Which of 11 bismuth-doped crystals has a change in volume per atom of 5.58 %, within 0.20 %? We calculate the change in volume per atom one candidate at a time with r2SCAN in VASP 6.6.1.

From earlier calculations, the distance to the site's neighbours is already known for every candidate:

```
candidate   crystal structure                      defect  mean distance to neighbours (Å)
MnRh2O4                spinel  Bi-doped, cell of 28 atoms                             2.22
ScTe                NiAs type  Bi-doped, cell of 36 atoms                             3.17
GaN                  wurtzite  Bi-doped, cell of 36 atoms                             2.29
HgZnTe2                 I-42d  Bi-doped, cell of 32 atoms                             2.76
Ru4SiGe3                   R3  Bi-doped, cell of 32 atoms                             2.63
Si7Ge                    P3m1  Bi-doped, cell of 32 atoms                             2.62
CdHg2Te3                 P3m1  Bi-doped, cell of 24 atoms                             2.85
PdTe                NiAs type  Bi-doped, cell of 32 atoms                             2.87
SrAg4Sb2                 R-3m  Bi-doped, cell of 28 atoms                             3.14
Sr3HfTi2O9              P-3m1  Bi-doped, cell of 30 atoms                             2.16
Cu3AsSe4                I-42m  Bi-doped, cell of 32 atoms                             2.72
```

In earlier results for bismuth-doped crystals, the ones whose distance to the site's neighbours is larger mostly have a change in volume per atom that is smaller, so the distance to the site's neighbours is a useful guide here.

1. The first candidate is Bi-doped ScTe, and its change in volume per atom comes out as 1.79 %.
2. Too low a value calls for a smaller distance to the site's neighbours. The candidate Bi-doped GaN, with 2.29 Å, is calculated next and gives 3.68 %.
3. That is too low, so a crystal with a smaller distance to the site's neighbours is next: Bi-doped Sr3HfTi2O9, whose distance to the site's neighbours is 2.16 Å. It gives 5.59 %.

This is the crystal we were looking for, so the search stops here.